### Searching crystals that contain tantalum for a crystal with the bulk modulus I need

The search covers 9 crystals that contain tantalum, looking for a bulk modulus of 121 GPa within 5 GPa, and each candidate is calculated individually with PET-MAD-S 1.6 in UPET.

The candidates and their mean nearest-neighbour distances, as obtained in earlier calculations, are as follows:

| candidate | structure | mean nearest-neighbour distance (Å) |
|---|---|---|
| TaMoAs2 | P2_1/m | 2.549 |
| Ta4InTe4Se4 | F-43m | 2.605 |
| TaNb | P4/nmm | 2.867 |
| TiTaSi2Ge2 | F222 | 2.570 |
| TaNbRu6 | P4/mmm | 2.739 |
| TaW3C2N2 | Cm | 2.188 |
| TaNbN | P4/nmm | 2.226 |
| TaWMo2N4 | P3m1 | 1.960 |
| LiTa2SbN4 | I-4m2 | 2.202 |

Since earlier results for crystals that contain tantalum show that a larger mean nearest-neighbour distance mostly comes with a lower bulk modulus, that relation is used to decide which candidate to try. First up is TaW3C2N2, with a result of 298 GPa. Being too high, this calls for a candidate with a mean nearest-neighbour distance that is larger. TaNb, at 2.867 Å, gives 119 GPa. This crystal fits the requirement, so no further candidates need to be checked.